At what strain along [111] under uniaxial stress does the volume per atom of Si3SnC4 (P-43m) reach 11.645 Å³, to within 0.020 Å³? We answer this with calculations using GFN1-xTB in tblite. The set of available settings is limited to -3.6, -2.4, -1.2 and 0 %.

The first run, at 0 %, gives 11.698 Å³.

The current value is too high, and stretching a crystal usually gives it more volume. This points towards -1.2 %, where the result is 11.611 Å³.

The search ends without a match. Settings -1.2 % and 0 % are neighbours and their results lie on either side of 11.645 Å³, but both miss the tolerance. Of the two, -1.2 % comes closest with 11.611 Å³. Joining the two results with a straight line gives an estimate of about -0.7 % for the target.